Which of the films with (11-20) faces reaches the wanted ionisation energy

The question here is which of 9 films with (11-20) faces has an ionisation energy of 5.608 eV, within 0.070 eV. The ionisation energy is calculated for one candidate at a time with LDA in SIESTA. The geometries entering the workflow had already been relaxed using r2SCAN, not the method of the property calculations. For each candidate, the band gap is known from previous calculations. The values are as follows.

```
candidate	crystal structure	film	band gap (eV)
GaP(11-20)	wurtzite	3.8 Å	1.88
GeSnSeS(11-20)	R3m	8.0 Å	0.88
Al3GaInP5(11-20)	R3m	5.9 Å	0.47
Ge4SnTe4Se(11-20)	R3m	4.2 Å	0.88
ZnCd4Te4Se(11-20)	R3m	8.9 Å	1.43
Na2PdC2(11-20)	P-3m1	6.7 Å	0.65
Mg3HgSe2S2(11-20)	P3m1	8.3 Å	2.18
LiTaO2(11-20)	P6_3/mmc	7.2 Å	0.22
ScInN2(11-20)	R-3m	11.5 Å	0.38
```

In earlier results for films with (11-20) faces, crystals whose band gap is larger mostly have an ionisation energy that is higher, which serves as a guide for the selection. For LiTaO2(11-20), the first crystal calculated, the ionisation energy is 3.118 eV. Since the result lies below the target, a crystal with a larger band gap is taken next: GaP(11-20), at 1.88 eV, which gives 5.768 eV. Since the result lies above the target, a crystal with a smaller band gap is taken next: GeSnSeS(11-20), at 0.88 eV, which gives 4.886 eV. The result falls short of the target, so the search moves to ZnCd4Te4Se(11-20), whose band gap of 1.43 eV is larger. It gives 5.574 eV. Since the result lies within the tolerance around the target of 5.608 eV, this crystal is the one sought, and the search is complete.